The question is at which biaxial strain in its plane the effective hole mass of BiSbTe2Se (single layer) reaches 0.687 mₑ, within 0.020 mₑ. I approached it with rVV10 calculations in VASP 6.6.1. It should be said that the calculations are restricted to 0, +1, +2 and +4 %.

At 0 %, the calculation gives 0.329 mₑ. Since the starting point was an extreme setting and the result was too low, the search can only move in one direction. The next candidate is +2 %, and it yields 0.655 mₑ.

The last step went the right way but not far enough, so the next run was at +4 %, further on. It gave 0.700 mₑ. This meets the target within the tolerance. The search is complete after three runs.